**Search among crystals of space group Imm2 for a crystal with a prescribed minimum direct gap**

It was to be determined which of 11 crystals of space group Imm2 has a minimum direct gap of 0.6 eV within 0.1 eV. Candidates were calculated one after the other using VASP at the r2SCAN level. The candidates are listed below together with their volume per atom, taken from earlier calculations.

| candidate | volume per atom (Å³) |
|---|---|
| Si4GeSn | 22.6 |
| GaInBAs3 | 21.2 |
| MgZn4O5 | 11.9 |
| Al3Ga2AsP4 | 20.9 |
| Al2GaSb3 | 29.3 |
| CsRbSiI5Br | 41.0 |
| Si3Ge | 20.7 |
| Al2GaP2N | 16.8 |
| ZnCd2Te2Se | 30.8 |
| Cd2SiH2O5 | 14.0 |
| Al3BiAs2 | 25.6 |

Among crystals of space group Imm2, a larger volume per atom has mostly been found together with a smaller minimum direct gap in earlier results. The choice of the next candidate is guided by this.

The calculations began with Al3BiAs2, whose minimum direct gap came out as 1.0 eV. Since the last result was too high, a candidate with a larger volume per atom was taken. For ZnCd2Te2Se (30.8 Å³), 1.0 eV was obtained. A result above the target was obtained, so CsRbSiI5Br was selected, having a larger volume per atom of 41.0 Å³. The calculation gave 0.6 eV. This crystal is therefore the one that was sought, and the search is ended.